Finding the pressure that gives CoSi2 (fluorite) the density we want

We now use UPET and PET-OMat-S to find out at what pressure the density of CoSi2 (fluorite) comes to 5.062 g/cm³, allowing a tolerance of 0.009 g/cm³. Each calculation has to use one of the settings listed here: 0, 2, 4 and 8 GPa.

A first run at 0 GPa returns 4.974 g/cm³.

At the moment the value is too low. It helps to recall that pressure raises the density. Following this, we choose 4 GPa, and the result is 5.062 g/cm³.

This lies within the tolerance, so the search is finished after two runs.